**Screening of films that contain arsenic by surface energy**

Among 12 films that contain arsenic, a crystal with a surface energy of 0.43 J/m² is sought, within a tolerance of 0.01 J/m². Each candidate is calculated in turn, with SevenNet-l3i5 in SevenNet 0.13.0.

The mean nearest-neighbour distance of each candidate is known from earlier calculations and is listed below.

```
candidate         crystal structure    film  mean nearest-neighbour distance (Å)
Fe2As(001)                   P4/nmm  11.6 Å                               2.5094
In3Sb2As(11-20)                P3m1   9.0 Å                               2.7750
AlGaInAs3(11-20)               P3m1   6.2 Å                               2.5021
GaAs(110)               zinc blende  12.2 Å                               2.4660
Ga2InAs3(11-20)                P3m1   6.3 Å                               2.4976
YZnAsO(100)                  P4/nmm   7.9 Å                               2.3257
In3As2P(11-20)                 P3m1   8.5 Å                               2.6213
Ga3InAs2P2(010)                  Cm  10.0 Å                               2.4122
GaAl3As4(010)                    Cm   8.0 Å                               2.4483
In2AsP(11-20)                   R3m   6.3 Å                               2.6021
Al2Ga3As5(100)                I-4m2   8.0 Å                               2.4583
InAs(11-20)                wurtzite   6.5 Å                               2.6666
```

Among films that contain arsenic, a larger mean nearest-neighbour distance has in earlier results mostly gone with a lower surface energy, and the selection is made accordingly.

1. First, YZnAsO(100) was calculated, giving 0.83 J/m².
2. As the value is too high, the search moved to a larger mean nearest-neighbour distance, choosing InAs(11-20) (2.6666 Å). The calculation gave 0.43 J/m².

The result matches the target of 0.43 J/m², so this is the crystal that was looked for. The search took two runs.